Finding, among sheets that contain hafnium, a crystal that meets a required in-plane Young's modulus

Among 9 sheets that contain hafnium, we look for one whose in-plane Young's modulus comes to 46 N/m within 1 N/m, calculating the in-plane Young's modulus with PET-MAD-S 1.6 in UPET for one candidate after another. As a starting point, the following table lists the mean nearest-neighbour distance for each candidate, as known from earlier calculations.

| candidate | mean nearest-neighbour distance (Å) |
|---|---|
| Hf3Se5S | 2.6139 |
| HfS2 | 2.5465 |
| HfS3 | 2.3277 |
| HfSeS | 2.5881 |
| HfSe2 | 2.6703 |
| Hf4BrN4Cl3 | 2.2944 |
| Hf3Se2S4 | 2.5718 |
| HfTe2 | 2.8883 |
| Hf3SeS5 | 2.5555 |

Earlier results for sheets that contain hafnium show that those with a larger mean nearest-neighbour distance mostly have a lower in-plane Young's modulus. This guides the choice among the candidates.

The first candidate is HfSe2, whose in-plane Young's modulus comes out as 62 N/m.

This is too high, so a crystal with a larger mean nearest-neighbour distance comes next: HfTe2, whose mean nearest-neighbour distance is 2.8883 Å. It gives 46 N/m.

This meets the target 46 N/m within the tolerance, and the search among the crystals concludes after two runs.